### Finding the share of Bi replaced by Sn that gives BaMg2Bi2 (P-3m1) a prescribed lattice parameter a

For BaMg2Bi2 (P-3m1), the lattice parameter a depends on the share of Bi replaced by Sn. The aim is to find the setting that gives 4.8510 Å within a tolerance of 0.0010 Å, and PET-OMAD-S calculations in UPET are used for this. Calculations can be carried out at the following settings only: 0, 8.33, 16.67 and 25 %.

A starting value of 4.8141 Å is obtained at 25 %. At the first setting, which lies at one end of those available, the value is too low. It follows that the next candidate is 16.67 %. This run gives 4.8475 Å. The last step went in the right direction but not far enough, so the setting is moved further, to 8.33 %. This gives 4.8509 Å. The result agrees with the target within the tolerance, so the search is stopped after three runs.